Using GPAW 26.7.0 with PBE, I searched for the biaxial strain in the (001) plane at which the strain normal to the plane of HfN (rock salt) comes to 1.2 %, within 0.1 %. The runs are limited to the following settings: -3, -1.5, +1.5 and +3 %.

Run 1 at -1.5 % comes out at 0.6 %. The value so far is too low. Since a crystal that is stretched in a plane usually gets thinner across it, the next run goes to -3 %, which gives 1.2 %. That meets the target of 1.2 % within the tolerance. The search is finished.